Among 12 crystals that contain titanium, one with a formation energy of -0.27 eV/atom within 0.05 eV/atom is sought. Candidates are calculated one after another using PET-OMat-S in UPET 0.3.1.

The mean nearest-neighbour distance of every candidate is known from earlier calculations and is given in the following table.

| candidate | mean nearest-neighbour distance (Å) |
|---|---|
| HfTi2V2N5 (R-3m) | 2.12 |
| TiAs (P6_3/mmc) | 2.57 |
| HfTi5Sn4 (P4/m) | 2.79 |
| Hf4TiC5 (Immm) | 2.28 |
| Ti2Ga (P6_3/mmc) | 2.66 |
| HfTi3 (P6_3/mmc) | 2.93 |
| ZrTiSi4 (P-1) | 2.53 |
| Zr3TiN4 (P4/mmm) | 2.21 |
| Ti2SiTe6 (C2/m) | 2.75 |
| TiTaCo12W2 (Amm2) | 2.52 |
| Ti2TaNi3Ge3 (Amm2) | 2.47 |
| TiSe (Pnma) | 2.54 |

For crystals that contain titanium, previous results show a higher formation energy in most cases where the mean nearest-neighbour distance is larger. This relation directs the search.

For the first candidate, TiAs, the calculation gives -0.91 eV/atom. Since the result is too low, HfTi3 is chosen next for its larger mean nearest-neighbour distance (2.93 Å). Its calculation yields 0.02 eV/atom. A straight line through the last two results places the target at a mean nearest-neighbour distance of about 2.82 Å. Of the remaining candidates, HfTi5Sn4 comes closest (2.79 Å) and gives -0.26 eV/atom. This crystal is therefore the one sought, and the search ends.